# A crystal with a target band gap among films that contain magnesium

The aim is to find which of 13 films that contain magnesium has a band gap of 2.655 eV, within 0.100 eV. The band gap is calculated for one candidate at a time, with PBEsol in VASP 6.6.1.

The table below lists the mean nearest-neighbour distance for each candidate. The values come from earlier calculations.

| candidate | crystal structure | film | mean nearest-neighbour distance (Å) |
|---|---|---|---|
| MgO(001) | rock salt | 12.6 Å | 2.10 |
| MgFeF4(100) | Cmmm | 6.7 Å | 1.96 |
| MgF2(001) | rutile | 13.7 Å | 1.94 |
| MgAlPt2(001) | P2_1 | 5.0 Å | 2.57 |
| Mg3BeSi2(111) | – | 15 Å, Be at the surface | 2.68 |
| Mg3BN3(110) | P4/mmm | 6.5 Å | 1.75 |
| Mg2Zn2SeS3(11-20) | P3m1 | 5.9 Å | 2.33 |
| Mg2Cd3Ag3(111) | – | 9 Å, Cd at the surface | 2.86 |
| MgTe(110) | rock salt | 12.5 Å | 2.83 |
| Mg3Ag3Au2(0001) | – | 9 Å, Mg at the surface | 2.84 |
| MgSe(110) | zinc blende | 6.3 Å | 2.52 |
| Y3Mg2CdPt3(110) | – | 8 Å, Mg at the surface | 2.85 |
| MgCdAg2(110) | Heusler | 4.7 Å | 2.82 |

Within films that contain magnesium, earlier results show a trend. Those whose mean nearest-neighbour distance is larger mostly have a band gap that is smaller. This trend guides which candidate is taken next.

1. The first candidate, MgO(001), gives 3.712 eV.
2. The result is above the target. The next candidate, MgSe(110), has a larger mean nearest-neighbour distance of 2.52 Å and gives 2.602 eV.

This value is within the tolerance. The search thus ends after two runs with this crystal.